The target is an elastic constant C11 of 230 GPa, with a tolerance of 7 GPa, among 10 crystals of two elements. Each candidate is calculated separately with revPBE+D3(BJ) in Quantum ESPRESSO 7.5. The mean nearest-neighbour distance of each candidate is already known from earlier calculations:

| candidate | structure | mean nearest-neighbour distance (Å) |
|---|---|---|
| Li3Au | Fm-3m | 2.59 |
| HgSe | zinc blende | 2.67 |
| ZnCl2 | P4_2/nmc | 2.29 |
| CaO | rock salt | 2.39 |
| BaO | rock salt | 2.78 |
| ZnTe | zinc blende | 2.62 |
| MgO | rock salt | 2.10 |
| Li3Cd | Fm-3m | 2.74 |
| HgTe | zinc blende | 2.83 |
| SrO | rock salt | 2.58 |

Among crystals of two elements, a larger mean nearest-neighbour distance has mostly gone with a lower elastic constant C11 in earlier results, so the next candidate is chosen accordingly. I started with HgTe and got an elastic constant C11 of 48 GPa. That is too low, so the next pick has a smaller mean nearest-neighbour distance: CaO, with 2.39 Å. It gives 228 GPa. The value is acceptably close to 230 GPa, which makes this crystal the answer.